Calculations with PBEsol in VASP are used to find the pressure at which the volume per atom of BaRuO3 (cubic perovskite) comes to 12.41 Å³, within 0.03 Å³. The choice is limited to 0, 2, 4, 6 and 8 GPa, since these are the only settings at which runs can be made.

Starting at 0 GPa, the calculation gives 12.67 Å³. It is known that pressure lowers the volume per atom. As the value obtained so far is too high, the search moves to 4 GPa, and the result there is 12.40 Å³. This meets the target of 12.41 Å³ within the tolerance, and no further runs are needed.